Finding the share of S replaced by Se that gives WMoS4 (single layer) a chosen band gap

Which share of S replaced by Se gives WMoS4 (single layer) a band gap of 1.703 eV, within 0.010 eV? To find out, we calculate the band gap with PBE in GPAW at several settings. The choice is restricted to 0, 25, 50, 75 and 100 %, since these are the only settings at which a run can be made.

Our first calculation is made at 75 %. It gives 1.465 eV.

This is too low, and a single run does not tell us which way to go. A second run at 50 % gives 1.567 eV.

Drawing a straight line through the last two results, we expect the target at roughly 17 %. We run at 25 %, the closest available setting, and obtain 1.672 eV.

Since we are closer but not yet there, the next run goes further, to 0 %. It gives 1.703 eV.

The search is finished, since this value is close enough to 1.703 eV. It took four runs.

The following table summarizes each run described so far, keeping the order in which they were made.

```json
[
  {"share replaced (%)": 75, "band gap (eV)": 1.465},
  {"share replaced (%)": 50, "band gap (eV)": 1.567},
  {"share replaced (%)": 25, "band gap (eV)": 1.672},
  {"share replaced (%)": 0, "band gap (eV)": 1.703}
]
```